## A crystal with a chosen formation energy among crystals of space group P3m1 that contain palladium

Which of 11 crystals of space group P3m1 that contain palladium has a formation energy of -0.2365 eV/atom, within 0.0200 eV/atom? Each candidate is calculated in turn. The calculations use PBEsol in Quantum ESPRESSO.

The volume per atom of every candidate is known from earlier calculations. It is listed below.

| candidate | volume per atom (Å³) |
|---|---|
| MnFePd9Pt | 14.4 |
| Co3Ni2Pd | 11.3 |
| NiPdSi | 12.6 |
| In2NiAgPd | 17.6 |
| CoNiPd | 12.0 |
| Fe2CoPd | 12.2 |
| CuPd2Sb | 16.4 |
| InCuPd2 | 15.5 |
| Co3Cu2Pd | 11.6 |
| In2AuPd2 | 18.8 |
| InNi2Au2Pd2Ge | 15.2 |

Earlier results cover crystals of space group P3m1 that contain palladium. In them, a lower formation energy usually accompanies a larger volume per atom. That trend guides which candidate comes next. A first calculation for InNi2Au2Pd2Ge gives 0.0612 eV/atom. That is too high. The next candidate has a larger volume per atom. It is In2AuPd2, with a volume per atom of 18.8 Å³. It gives -0.4109 eV/atom. A straight line through the last two results puts the target at a volume per atom of about 17.5 Å³. Of the remaining candidates, In2NiAgPd comes nearest, at 17.6 Å³. It gives -0.2250 eV/atom. The match is found. The search ends here, after three runs.